**Searching films with (010) faces for a target net spin moment per atom**

Which of 12 films with (010) faces has a net spin moment per atom of 0.89 μB, within 0.03 μB? To find out, we calculate the net spin moment per atom with PBEsol in VASP 6.6.1 for one candidate after another.

Earlier calculations give the density of states near the Fermi level for every candidate, as shown in the following table.

\begin{tabular}{lrrr}
\hline
candidate & crystal structure & film & DOS within 0.2 eV of the Fermi level (states/eV per atom) \\
\hline
Fe3Co5Cu2(010) & – & 10 Å, Cu at the surface & 1.02 \\
MnW(010) & Cmmm & 12.8 Å & 0.99 \\
NbMn(010) & Cmmm & 11.1 Å & 1.09 \\
Co3B2C(010) & – & 11 Å, C at the surface & 0.64 \\
AlCo2Ir(010) & Immm & 4.1 Å & 1.09 \\
Fe2Sb3P(010) & – & 13 Å, P at the surface & 0.59 \\
RbCuBr3(010) & Pbcn & 12.2 Å & 0.38 \\
CoNiPt(010) & Imm2 & 8.9 Å & 1.29 \\
ZrVSe4(010) & Pc & 6.3 Å & 0.52 \\
FeTe2(010) & – & 9 Å, Te at the surface & 0.98 \\
Co3B(010) & Pnma & 9.8 Å & 1.17 \\
TiRuO4(010) & Cmmm & 13.2 Å & 0.54 \\
\hline
\end{tabular}

For films with (010) faces, earlier results suggest that a higher density of states near the Fermi level usually comes with a larger net spin moment per atom, and the search follows this.

First we calculate CoNiPt(010), which gives 0.97 μB. Since the result exceeds the target, the next choice is Co3B(010), whose density of states near the Fermi level of 1.17 states/eV per atom is lower. It yields 0.90 μB. So this is the crystal that was looked for, and no further candidates need to be checked.